This search varies the biaxial strain in the (0001) plane for Pb2SeS (R-3m). The target in-plane stress is -0.61 GPa, within 0.10 GPa. Each run is a calculation with PBE in CP2K 2026.2. The available settings are -1.5, -0.75, +0.75 and +1.5 %. No other setting can be run.

The search starts at +0.75 %. The result is 0.57 GPa. The value is too high. We know that more stretching needs more tensile stress. So we move to -1.5 %. The result is -1.21 GPa. The last two runs define a straight line. It meets the target near -0.74 %. The closest setting is -0.75 %, which gives -0.60 GPa. This is close enough. The search stops.